We want to find the strain along [100] under uniaxial stress at which K2S3 (Cmc2_1) has a volume per atom of 25.97 Å³, to within 0.01 Å³, using PBEsol calculations in GPAW. Calculations are available only at the following settings: 0, +0.8, +1.6 and +2.4 %.

The first run, at 0 %, gives 25.88 Å³.

With the result too low, we can rely on a simple physical fact: stretching a crystal usually gives it more volume. The setting that this suggests next is +1.6 %, and it gives 26.05 Å³.

Following a straight line through the previous two results leads to about +0.85 %, so the next run is at +0.8 %. It gives 25.97 Å³.

Since this agrees with 25.97 Å³ within the tolerance, the search is complete after three runs.